Screening crystals of space group P6_3/mcm for a target density

Which of these 10 crystals of space group P6_3/mcm has a density of 2.93 g/cm³, within 0.20 g/cm³? I calculated the density one candidate at a time with PBE in the unnamed plane-wave code.

The mean atomic mass is already known for each candidate:

| candidate | mean atomic mass (u) |
|---|---|
| Hf5Ge3 | 138.8 |
| Y5Si3C | 60.1 |
| Ti5Ge3 | 57.2 |
| Ba6GaN5 | 80.3 |
| Ca6GaN5 | 31.7 |
| Zr5CuPb3 | 126.8 |
| Zr5AuSn3 | 112.1 |
| Y5Si3H | 58.9 |
| Mo5Ge3 | 87.2 |
| Y5Si3B | 60.0 |

Past results on crystals of space group P6_3/mcm point one way. A higher mean atomic mass usually comes with a higher density, and that helps decide what to try. First candidate: Zr5CuPb3. Its density comes out at 9.52 g/cm³. The result is above the target, so the next candidate should have a lower mean atomic mass. Ti5Ge3 has 57.2 u and comes out at 5.84 g/cm³. Too high. Going to a lower mean atomic mass, I picked Ca6GaN5 (31.7 u), which gives 2.98 g/cm³. This result fits, so this crystal is the answer and the search ends.